At which thickness of a film with (001) faces does the mean nearest-neighbour distance of Ta2O5 (C2/c) come to 1.879 Å, within 0.002 Å? Calculations with PBEsol in VASP answer this. Calculations can be carried out for 5.4, 8.1, 10.7 and 13.4 Å only, and at no other setting.

The search starts at 8.1 Å, which gives 1.847 Å.

With the value too low and no direction yet known, the next setting is 10.7 Å. Result: 1.865 Å.

The result moved toward the target but did not reach it, so the search continues to 13.4 Å, which gives 1.880 Å.

This is within tolerance of the target, and the search ends.

For reference, the runs described above are tabulated here in chronological order.

| thickness (Å) | mean nearest-neighbour distance (Å) |
|---|---|
| 8.1 | 1.847 |
| 10.7 | 1.865 |
| 13.4 | 1.880 |